### Adjustment of the strain along [010] under uniaxial stress for a chosen uniaxial stress of Ge3SnO8 (Cmmm)

At what strain along [010] under uniaxial stress does the uniaxial stress of Ge3SnO8 (Cmmm) come to −11.412 GPa, within 1.000 GPa? Calculations with rigid-ion Morse in LAMMPS 22 Jul 2025 provide the answer. I could run the calculations only at the following settings: -2.4, -1.2, +1.2 and +2.4 %.

A first run at −1.2 % resulted in −5.767 GPa. The last result was too high, and because more stretching needs more tensile stress, the following run used −2.4 %. It returned −12.075 GPa. With this value inside the tolerance, I ended the search, having made two runs. Interpolating between the runs, exactly −11.412 GPa would be reached at about −2.27 %.